Goal: find the share of Al replaced by Ga at which Al4C3 (R-3m) has a reflectance at 589 nm of 24.20 %, give or take 0.20 %. Method: r2SCAN (shifted to the r2SCAN0 gap) in VASP. For this check, the available settings are 0, 25, 62.5, 87.5 and 100 %, so the answer has to come from one of those.

First run at 100 %: 24.72 %. First run: an extreme setting, and the value is too high. There is nothing further out in that direction, so the search moves the other way. 62.5 % gives 22.46 %. The last two runs, joined by a straight line, hit the target at roughly 91 %. 87.5 % is the nearest setting I can use, and it gives 24.12 %. Good enough. The search ends here, after three runs in total.